Target: a volume per atom of 14.60 Å³ for Nb2AlC (P6_3/mmc), within 0.02 Å³. Calculations with PET-OMat-S in UPET 0.3.1 search over biaxial strain in the (0001) plane. Only the settings -1.5, -0.75, 0, +0.75 and +1.5 % are available for runs.

A first calculation at 0 % yields 14.82 Å³. It is known that stretching a crystal usually gives it more volume. With the current value too high, the next setting is -0.75 %, giving 14.71 Å³. A linear estimate from the last two runs puts the target near -1.50 %. The closest setting, -1.5 %, yields 14.59 Å³. That meets the target of 14.60 Å³ within tolerance. The search stops here, after three runs.